# Matching a set mean nearest-neighbour distance within a group of crystals of space group P-4m2 that contain carbon

Among 8 crystals of space group P-4m2 that contain carbon, one with a mean nearest-neighbour distance of 2.1479 Å (tolerance 0.0100 Å) is sought. Each candidate is calculated in turn with r2SCAN in the unnamed code. Candidates with their known mean atomic mass:

```
candidate    mean atomic mass (u)
VSiC2                          26
NbSiC2                         36
WSiC2                          59
GeSn4C3                        73
TiTaC2                         63
TaSiC2                         58
Ti3C2F                         31
Sc2Co3Ru3C2                    59
```

Guide: for crystals of space group P-4m2 that contain carbon, earlier results show a larger mean nearest-neighbour distance mostly where the mean atomic mass is higher.

WSiC2 comes first and yields 1.9437 Å. Too low, hence GeSn4C3, with mean atomic mass 73 u, which is higher. It gives 2.2690 Å. By a straight line through the last two results, the target lies at a mean atomic mass of about 68 u, so TiTaC2 (63 u) is next: 2.0637 Å. No remaining candidate lies in the required mean atomic mass window of 63 u to 73 u, which follows from the results and the rule that guided the search. The search therefore stops here, after three runs. Closest was TiTaC2, at 2.0637 Å.